# Pressure required for a given minimum direct gap of BaTiO3 (R3m)

This entry determines the pressure at which the minimum direct gap of BaTiO3 (R3m) reaches 4.755 eV, within 0.070 eV, using G0W0@LDA calculations in ABINIT. All structures were first relaxed with PBE. Calculations are available only at the following settings: 0, 5, 10 and 15 GPa.

A first calculation at 15 GPa returns 3.446 eV. Too low a value at the very first setting, which lies at one end of the range, leaves settings on one side only. Of these, 5 GPa is tried next and gives 4.288 eV. On a straight line through the previous two results the target falls at about −0.5 GPa. Running at 0 GPa, the nearest setting, gives 4.787 eV. That result meets the target of 4.755 eV within the tolerance, so no further runs are needed.